# Locating a crystal of required shear modulus among crystals that contain nitrogen

A crystal is sought among 11 crystals that contain nitrogen whose shear modulus lies within 5.0 GPa of 136.9 GPa. The candidates are calculated in turn with PET-OMat-S, run in UPET 0.3.1.

Values of volume per atom, known from earlier calculations, are as follows for each candidate.

| candidate | structure | volume per atom (Å³) |
|---|---|---|
| Rb3Ag2AuC6N6 | P-1 | 27.7 |
| Zr4NbN5 | Immm | 11.9 |
| Hf2Nb2N3 | R3m | 12.8 |
| Al2GaP2N | Imm2 | 17.1 |
| TaCrN2 | Pmm2 | 9.6 |
| TiVW2N2 | C222 | 11.9 |
| YAlInN3 | P3m1 | 12.1 |
| HfWMo2N2 | P4mm | 12.6 |
| Zr3CN | R-3 | 15.0 |
| Ta4W2CN5 | Pm | 11.4 |
| Ga4In2As3N3 | Cm | 18.6 |

For crystals that contain nitrogen, earlier results suggest that a larger volume per atom usually comes with a lower shear modulus, so the choice follows that trend.

The calculation for Al2GaP2N, the first candidate, gives a shear modulus of 57.2 GPa.

A candidate with a smaller volume per atom should bring the value up. The next one is TaCrN2, whose volume per atom is 9.6 Å³, and it gives 183.7 GPa.

A linear estimate places the target near a volume per atom of 12.4 Å³. The next candidate is HfWMo2N2 (12.6 Å³), the closest of those remaining, with a result of 136.2 GPa.

The search ends here after three runs: this crystal meets the target.